Goal: among 9 crystals that contain indium, find one with a longitudinal speed of sound of 6.8 km/s (tolerance 0.1 km/s). Each candidate is calculated separately in SIESTA 5.4.2 at the optB88-vdW level. Known volume per atom values for the candidates, from earlier calculations:

| candidate | structure | volume per atom (Å³) |
|---|---|---|
| Mg2InAgSe4 | I-42m | 27.909 |
| GaInSbP | R3m | 28.529 |
| InAlN2 | P-4m2 | 13.268 |
| AlIn3N4 | P-43m | 14.760 |
| LaIn | CsCl type | 31.018 |
| InF3 | R-3c | 13.863 |
| InP | zinc blende | 26.862 |
| Cs2InAgBr6 | Fm-3m | 34.577 |
| Al3InN4 | P-43m | 11.940 |

Earlier results for crystals that contain indium show that those with a larger volume per atom mostly have a lower longitudinal speed of sound. This guides the choice.

1. Beginning with Cs2InAgBr6 gives 2.9 km/s.
2. The result is below target. Next comes InF3, whose volume per atom is smaller at 13.863 Å³, and it gives 4.1 km/s.
3. To bring the value up, Al3InN4 is chosen (volume per atom 11.940 Å³, smaller). Result: 8.2 km/s.
4. By a straight-line estimate the target lies at a volume per atom of about 12.597 Å³. Next is InAlN2 (13.268 Å³), the closest left: 6.8 km/s.

That matches. Search done after four runs.